Calculations with WC in SIESTA 5.4.2 serve to locate the pressure at which Re3B (Cmcm) reaches a lattice parameter a of 2.8780 Å, within 0.0010 Å. Only the settings 0, 4, 8 and 12 GPa were available for the runs.

Starting at 0 GPa, the calculation gives 2.8870 Å. So far the result is too high, and because pressure usually shortens the lattice parameters, the search moves to 8 GPa. There the calculation gives 2.8692 Å. Linear estimation from the last two runs gives about 4.0 GPa. At 4 GPa, the closest setting available, the result is 2.8778 Å. With this value inside the tolerance, the search stops after three runs.